The band gap of InCd2CuS4 (I-42m) is to reach 0.818 eV, within 0.020 eV, by a suitable choice of thickness of a film with (100) faces. Calculations with PBEsol in Quantum ESPRESSO find it. We may compute the crystal at 5.6, 8.5, 11.3 and 14.1 Å and at no other setting.

Run 1, at 5.6 Å, gives 1.131 eV. Since the first run sat at the end of the range and came out too high, the search can move in one direction only. Step: 11.3 Å, giving 0.818 eV. This lies within the tolerance, so the search ends after two runs.